At which pressure does the density of HfN (rock salt) reach 14.477 g/cm³, give or take 0.090 g/cm³? Calculations with PET-OMat-S in UPET 0.3.1 can answer that. The choice is limited to the settings that can actually be calculated, namely 0, 5, 10 and 20 GPa.

The first run, at 0 GPa, gives 13.719 g/cm³. The value so far is too low. Since pressure raises the density, the next setting to try is 10 GPa, which gives 14.231 g/cm³. The step was in the right direction but too short, so we go on to 20 GPa and get 14.667 g/cm³. Neither 10 GPa nor 20 GPa works. These neighbouring settings give results on either side of the target of 14.477 g/cm³, but both fall outside the tolerance. The best we can do is 20 GPa, which gives 14.667 g/cm³, while a straight line between the two results crosses the target at about 15.6 GPa.